A strain normal to the plane of -0.9 %, within 0.2 %, is targeted for Mg2Co3Ni3C2 (P-4m2) by varying the biaxial strain in the (001) plane. All runs were made in MACE with MACE-MPA-0. It should be kept in mind that calculations are possible at -3, -1.5, +1.5 and +3 % and at no other settings.

A first calculation was made at +3 %, giving -1.9 %. The value so far is too low. Since a crystal that is stretched in a plane usually gets thinner across it, the next run uses +1.5 %, which gives -1.0 %. With this, the tolerance is satisfied and the search was stopped.